### Finding the biaxial strain in the (001) plane at which Sb4Te3S3 (C2/m) has a given volume per atom

We want the volume per atom of Sb4Te3S3 (C2/m) to be 28.306 Å³, within 0.070 Å³. The question is which biaxial strain in the (001) plane gives this. Calculations with PBE+D3(BJ) in the unnamed plane-wave code answer it. The runs can be done at -2, -1, 0, +1 and +2 %. No other settings are possible.

The first run is at -1 %. It gives 27.939 Å³. We have a value that is too low. It is known that stretching a crystal usually gives it more volume. This points to +1 % as the next setting. That run gives 28.639 Å³. A linear estimate from the last two runs gives about 0.0 %. The nearest available setting is 0 %. There we get 28.281 Å³. This meets the target of 28.306 Å³ within the tolerance. The search took three runs.